## Tuning of the lattice parameter a of AlSb (zinc blende) by pressure

At which pressure does the lattice parameter a of AlSb (zinc blende) come to 6.02 Å, within 0.01 Å? This is answered by PET-OMAD-S calculations carried out in UPET. Runs are restricted to 0, 2, 4 and 6 GPa, and no other settings can be used.

A first run is made at 0 GPa, giving 6.16 Å. It is known that pressure usually shortens the lattice parameters. With the current value too high, 2 GPa was therefore chosen next, and 6.08 Å was obtained. From a straight line through the last two results, the target is expected at about 3.5 GPa. The run at 4 GPa, the nearest possible, gives 6.02 Å. With this, 6.02 Å is matched within the tolerance after three runs, and the search is closed.